At which pressure does the effective hole mass of HgI (I4/mmm) come to 0.36 mₑ, within 0.01 mₑ? Calculations with rev-vdW-DF2 in VASP give the answer. Keep in mind that runs exist for 0, 0.5, 1 and 2 GPa only.

Starting at 0 GPa, we obtain 0.50 mₑ.

The first run was made at an extreme setting, and the result was above the target. Only one side of the range is left to try. With 0.5 GPa the value is 0.45 mₑ.

A straight line through the last two runs reaches the target at about 1.40 GPa. The nearest setting available is 1 GPa, which gives 0.41 mₑ.

A linear estimate from the last two runs puts the target near 1.62 GPa. We use the closest available setting, 2 GPa, and get 0.36 mₑ.

That is close enough to the target of 0.36 mₑ, and the search ends after four runs.